Calculations with PET-OMAD-S, performed in UPET, are used to determine the pressure at which KLiTe2 (P6_3/mmc) attains a lattice parameter a of 4.726 Å, to within 0.010 Å. The set of settings at which calculations were possible is limited to 0, 0.5, 1, 1.5 and 2 GPa.

A first run is made at 0 GPa, giving 4.883 Å. The search has so far produced a value that is too high. As pressure usually shortens the lattice parameters, the next run is made at 0.5 GPa, which returns 4.825 Å. A linear estimate from the last two runs places the target near 1.35 GPa. The closest setting that can be used is 1.5 GPa, and there the value is 4.727 Å. With this result inside the tolerance, the search is complete after three runs.